The aim was to find the pressure at which the mean nearest-neighbour distance of Fe2Co2Ni (C2/m) reached 2.4897 Å, within 0.0020 Å. This was determined by calculations with EAM in LAMMPS. Runs were possible only at the following settings: 0, 2.5, 5 and 10 GPa.

The search began at 0 GPa, where the result was 2.5039 Å. The current value was too high, and because pressure usually brings the atoms closer together, the search turned to the side this implied. At 5 GPa the result was 2.4782 Å.

Drawing a straight line through the two most recent results gave an estimate of about 2.8 GPa. At 2.5 GPa, the nearest setting available, the value was 2.4904 Å. This value satisfied the tolerance set for the target, and the search finished after three runs in total.